**WO3 (P6/mmm) with the strain along [11-20] under uniaxial stress varied to match a required volume per atom**

Task: find the strain along [11-20] under uniaxial stress that gave WO3 (P6/mmm) a volume per atom of 15.02 Å³, to within 0.03 Å³. The calculations were done with HSE06 in the unnamed plane-wave code. Only -2.4, -1.2, 0, +1.2 and +2.4 % were open to calculation, so the answer had to be chosen from among these values.

Starting at 0 %, we found 14.77 Å³.

At this stage the value was too low. It is known that stretching a crystal usually gives it more volume. The search therefore continued with +2.4 %, and the result was 15.02 Å³. The search was finished after two runs: at +2.4 %, the value came to 15.02 Å³.